# Screening crystals of space group R3 for a target Young's modulus

Here the question is which crystal among 12 crystals of space group R3 reaches a Young's modulus of 71.48 GPa, within 6.00 GPa. We calculate the Young's modulus candidate by candidate with MACE-MPA-0 in MACE 0.3.16. Before starting, we gather the volume per atom of each candidate from earlier calculations in the following table.

```
candidate    volume per atom (Å³)
Cr2BiSbO6                    13.1
LiTaNbAgO6                   12.0
Na3NbH6O7                    10.5
YAl3O6                        9.9
ScGaIn6O12                   12.7
Li4TaNb3O12                  11.1
PdPt3Te3Se5                  21.8
Mg6TeSeS4                    25.5
AlFe2BiO6                    11.5
MnSnS3                       22.0
Y2GaInO6                     13.2
MgCdGe2O6                    10.9
```

Since earlier results for crystals of space group R3 show that those with a larger volume per atom mostly have a lower Young's modulus, we let the volume per atom guide our choice.

1. Our first choice is MnSnS3. Its Young's modulus is 56.31 GPa.
2. That falls short of the target, so we move to PdPt3Te3Se5, which has a smaller volume per atom of 21.8 Å³. The calculation gives 75.40 GPa.

With this result the search is over, because this crystal is the one being sought.